**Screening crystals that contain cobalt by density of states near the Fermi level**

Which crystal, of 8 crystals that contain cobalt, reaches a density of states near the Fermi level of 1.44 states/eV per atom, within 0.04 states/eV per atom? Candidates are calculated singly with PBE in VASP. The crystal structures were relaxed beforehand with PBEsol.

Each candidate's mean atomic mass, known beforehand, is given below.

```
candidate   structure  mean atomic mass (u)
Y2AlCoO6        P-6m2                  36.0
Co2RhIr          R-3m                 103.2
Co5Si3Ge2      P4/mmm                  52.4
Co2Ni3Ru3       P-4m2                  74.6
CoPdSiGe         P2_1                  66.5
Al3CoNi2       P4/mmm                  42.9
Mn2GaCo4Pb       R-3m                  77.8
MnFeCo3Pd3       R-3m                  75.9
```

For crystals that contain cobalt, earlier results link a higher mean atomic mass to a higher density of states near the Fermi level in most cases, which helps pick the next candidate.

Starting with CoPdSiGe gives 0.50 states/eV per atom.

The result falls short of the target, so a crystal with a higher mean atomic mass follows. Mn2GaCo4Pb, with 77.8 u, gives 0.46 states/eV per atom.

The result for Mn2GaCo4Pb moved away from the target, against the rule of thumb. So the mean atomic mass is not all that counts. The search continues. Since the value is too low, Co2RhIr is tried next for its higher mean atomic mass of 103.2 u. It gives 1.44 states/eV per atom.

This crystal meets the target of 1.44 states/eV per atom, and the search ends after three runs.